This section locates the number of layers at which the calculated band gap of WMo2S6 (Cm) equals 1.7 eV, within 0.1 eV. All runs use r2SCAN+D3(BJ) in the unnamed code. Runs can be carried out only at 1, 2, 3 and 4 layers, with no intermediate settings.

We start at 3 layers and obtain 1.1 eV. With the result below the target and only one point available, a run at 2 layers tests the direction. It returns 1.2 eV. The step was too small, though correctly directed. The next run, at 1 layer, gives 1.7 eV. This meets the target: at 1 layer, the result is 1.7 eV, after three runs.